This memo records a search for the pressure at which LaScAl2O6 (P4/mmm) has a mean nearest-neighbour distance of 1.9664 Å, within 0.0010 Å, using PBEsol in Quantum ESPRESSO. Calculations can be carried out for 0, 3, 6 and 9 GPa only, and at no other setting.

The search starts at 3 GPa, which gives 1.9745 Å.

Status: too high. Because pressure usually brings the atoms closer together, the search moves to 6 GPa, which yields 1.9660 Å. The target of 1.9664 Å is met within tolerance, and the search stops here.